I want to find which of 16 films with (11-20) faces has a surface energy of 0.76 J/m², within 0.08 J/m². I calculate the surface energy for one candidate at a time with PET-MAD-S 1.6 in UPET.

Here is the mean nearest-neighbour distance of each candidate, as known from earlier work:

```
candidate           crystal structure   film  mean nearest-neighbour distance (Å)
YSi2(11-20)                    P6/mmm  6.1 Å                               2.5821
AlGaO3(11-20)                     R-3  4.9 Å                               1.8268
Al3Ga2SbAs4(11-20)                R3m  8.2 Å                               2.4529
Cd2SeS(11-20)                     R3m  8.6 Å                               2.5194
TiSiC2(11-20)                     R3m  4.8 Å                               1.8659
Al7Ga(11-20)                     R-3m  4.1 Å                               2.8073
CuPt(11-20)                   WC type  4.1 Å                               2.5173
Pb3TeSeS(11-20)                  P3m1  4.4 Å                               2.8042
CdPbTeSe(11-20)                   R3m  6.5 Å                               2.7542
TiRh(11-20)                   WC type  7.1 Å                               2.5636
SnGeSiC(11-20)                    R3m  3.7 Å                               1.9974
NaNbO3(11-20)                     R3c  5.5 Å                               1.9699
CsNaCl2(11-20)                   R-3m  4.4 Å                               2.8386
HgCdTe2(11-20)                    R3m  4.7 Å                               2.7613
Al2InN3(11-20)                   P3m1  4.9 Å                               1.8640
GeSiC2(11-20)                     R3m  6.3 Å                               1.6855
```

I go by a trend among films with (11-20) faces: a larger mean nearest-neighbour distance usually comes with a lower surface energy.

First run: HgCdTe2(11-20), with a surface energy of 0.20 J/m². Too low. I moved to CuPt(11-20), whose mean nearest-neighbour distance is smaller (2.5173 Å), and got 2.07 J/m². The last two results point, along a straight line, to a mean nearest-neighbour distance near 2.6882 Å. I ran CdPbTeSe(11-20), whose mean nearest-neighbour distance is 2.7542 Å, and got 0.25 J/m². The linear estimate from the last two results is a mean nearest-neighbour distance of about 2.6878 Å. The closest remaining candidate is YSi2(11-20), at 2.5821 Å, which gives 0.75 J/m². Good enough: this crystal meets the target, and it took four runs.